At what share of Ga replaced by Al does the band gap of GaInTeSe (single layer) come to 0.500 eV? A result within 0.007 eV is accepted, and each run is made with PBEsol in GPAW 26.7.0. Calculations can be carried out at the following settings only: 0, 33.3, 66.7 and 100 %.

First, the calculation is carried out at 33.3 %. The result is 0.482 eV. A value below the target is obtained, and a second point is needed to see the trend. At 100 %, the result is 0.568 eV. The target is bracketed by the runs at 33.3 % and 100 %. At 66.7 %, which lies in between, a value of 0.515 eV is obtained. Between 33.3 % and 66.7 %, which are neighbours among the available settings, the result passes through 0.500 eV. Neither value is within the tolerance, however. The setting 66.7 % comes closest, giving 0.515 eV. If a straight line is drawn between the two results, the target is met at about 52 %.